At which biaxial strain in the (001) plane does the effective electron mass of Sc2SiGeO7 (Cm) reach 2.112 mₑ, within 0.010 mₑ? We answer this with PBEsol calculations in VASP. Calculations can be done at -0.8, 0, +0.8 and +1.6 % only, which sets the resolution of the answer.

Starting from 0 %, the calculation returns 2.232 mₑ.

The first value is too high, and one point gives no direction. The run at +1.6 % returns 2.117 mₑ. This is within the tolerance, so the search stops here.